For SiGe7 (Cm), I want to know at which biaxial strain in the (010) plane the volume per atom equals 21.7 Å³ to within 0.1 Å³. I run VASP 6.6.1 with r2SCAN at a series of settings to find out. Runs are possible only at -2, -1, 0, +1 and +2 %, so the answer has to come from these settings.

At 0 % I get 22.4 Å³. The value so far was too high. Since stretching a crystal usually gives it more volume, I moved to −2 %, on the side this points to, and obtained 21.7 Å³. This meets the target within the tolerance, so I concluded the search after two runs.